Exercise: matching a shear modulus within a set of crystals that contain mercury

Using LAMMPS and Stillinger-Weber, the shear modulus of 16 crystals that contain mercury is calculated candidate by candidate until one reaches 21.9 GPa within 0.8 GPa. From earlier calculations we already have the mean nearest-neighbour distance for every candidate:

| candidate | mean nearest-neighbour distance (Å) |
|---|---|
| CdHg2Te3 (Imm2) | 2.798 |
| ZnCdHg4Te6 (Cm) | 2.734 |
| Hg8Se3S5 (P3m1) | 2.553 |
| Hg8Te7Se (Pmm2) | 2.756 |
| Cd3HgSeS3 (Pm) | 2.537 |
| Hg5Te4Se (I-4) | 2.720 |
| Zn3Hg2Te4Se (Imm2) | 2.643 |
| ZnCd9Hg2S12 (Cm) | 2.489 |
| Zn3CdHg4Te8 (Cm) | 2.711 |
| Zn3CdHgTe5 (Cc) | 2.676 |
| Hg4TeSe2S (P3m1) | 2.619 |
| Hg4Se3S (P-4m2) | 2.600 |
| Cd4HgTeSe4 (Cm) | 2.638 |
| Cd3HgSe2S2 (Pmm2) | 2.566 |
| Hg4Te2SeS (P-42m) | 2.629 |
| Hg4TeS3 (P-43m) | 2.579 |

Earlier results for crystals that contain mercury show that those with a larger mean nearest-neighbour distance mostly have a lower shear modulus. This guides the choice of the next candidate.

Starting with Zn3Hg2Te4Se, the calculation gives a shear modulus of 18.2 GPa. To bring the value up, the next candidate has a smaller mean nearest-neighbour distance: Hg4TeS3 (2.579 Å). It returns 20.7 GPa. From a linear estimate, the target corresponds to a mean nearest-neighbour distance near 2.548 Å. The closest remaining crystal is Hg8Se3S5, at 2.553 Å, and its result is 22.0 GPa. This is the crystal we were looking for, so the search ends.